### A search of crystals that contain germanium for a given longitudinal speed of sound

Out of 13 crystals that contain germanium we seek one whose longitudinal speed of sound is 4.43 km/s to within 0.20 km/s, computing the longitudinal speed of sound for one candidate at a time with r2SCAN in VASP. Earlier calculations give the mean nearest-neighbour distance for every candidate, as the following table shows.

| candidate | structure | mean nearest-neighbour distance (Å) |
|---|---|---|
| Be2SiGeAsP3 | P1 | 2.211 |
| Si3Ge | C2/m | 2.362 |
| BeCdGe2As4 | I-4 | 2.375 |
| GeSiO3 | cubic perovskite | 1.937 |
| Si4GeSn3 | P-43m | 2.505 |
| IrGe | Pnma | 2.482 |
| Si3GeC2 | Cmc2_1 | 1.990 |
| HfSiGeSnO8 | Pmmm | 1.921 |
| CdGeAs2 | I-42d | 2.498 |
| SrAlGeH | P3m1 | 2.116 |
| Si3Ge5 | P-43m | 2.410 |
| ZrGeO4 | Cmmm | 1.941 |
| SiGe | P-3m1 | 2.396 |

A guide for the search comes from earlier results for crystals that contain germanium. Within this group, a larger mean nearest-neighbour distance mostly goes with a lower longitudinal speed of sound. The first candidate is ZrGeO4, with a longitudinal speed of sound of 8.18 km/s. Because the last result exceeds the target, IrGe is taken next for its larger mean nearest-neighbour distance of 2.482 Å. Its result is 4.48 km/s. That is within the tolerance, so this is the crystal the search was meant to find.